Matching a required shear modulus within crystals that contain indium

The shear modulus is to be calculated, candidate by candidate, for 10 crystals that contain indium until one matches 25 GPa within 4 GPa. All runs use PBE in VASP 6.6.1. Earlier calculations give the formation energy of each candidate:

```
candidate   structure  formation energy (eV/atom)
Sc5InN6          Cmmm                     −1.5149
MgAlInO4          R3m                     −2.4115
LiInSe         P4/mmm                     −0.5146
AlInS3            R32                     −0.7424
YScInN3         P-3m1                     −1.0761
YSc2InN4         Cmmm                     −1.2457
In2AsP            R3m                     −0.2304
AlGa2In3N6       P31m                     −0.2543
Ga3InSb4        P-43m                     −0.1405
Sc2InN3        I4/mmm                     −1.1316
```

Prior data on crystals that contain indium link a higher formation energy with a lower shear modulus in most cases. This relation directs the search.

The first candidate is MgAlInO4, with a shear modulus of 67 GPa. Too high: the next candidate needs a higher formation energy. Sc5InN6, at −1.5149 eV/atom, yields 137 GPa. Sc5InN6 departs from the rule of thumb, as its result lies further from the target. Factors beyond formation energy play a role. To lower the result, the search moves to a higher formation energy with Ga3InSb4 (−0.1405 eV/atom), which gives 24 GPa. The search concludes with this crystal, which matches the target.